# Looking through crystals that contain nitrogen for the right minimum direct gap

Here is how I searched 10 crystals that contain nitrogen for a minimum direct gap of 2.53 eV, to within 0.09 eV. Each candidate was calculated separately with rev-vdW-DF2 in Quantum ESPRESSO 7.5.

Here is the volume per atom for each candidate, taken from earlier calculations:

| candidate | structure | volume per atom (Å³) |
|---|---|---|
| ScB5N6 | P-62m | 9.4 |
| Al3B5N8 | Pm | 10.7 |
| B3PN2 | R32 | 12.6 |
| YAlB2N4 | P3m1 | 9.4 |
| AlB3N4 | Pm | 7.6 |
| B3AsN2 | R32 | 13.4 |
| Al2B2AsN3 | Pmm2 | 12.2 |
| B3SbN2 | P31m | 13.9 |
| ScBN2 | R3m | 10.0 |
| AlN | NiAs type | 8.6 |

I chose with one rule in mind: for crystals that contain nitrogen, earlier results show the volume per atom and the minimum direct gap mostly move in opposite directions, so a larger volume per atom points to a smaller minimum direct gap.

The first crystal I calculated was AlN, which gave 4.94 eV.

The result exceeded the target, and a candidate with a larger volume per atom was chosen, B3AsN2 at 13.4 Å³. This gave 1.60 eV.

From a linear estimate based on the last two results, the target should be near a volume per atom of 12.1 Å³. The closest remaining candidate is Al2B2AsN3, at 12.2 Å³, which gave 1.41 eV.

Al2B2AsN3 went the wrong way, contrary to what I expected from its volume per atom. So volume per atom is only part of the picture, and I continued. As the last result was too low, the search moved to a smaller volume per atom and took ScBN2 (10.0 Å³), giving 2.59 eV.

So this one fits, and I did not need to look further.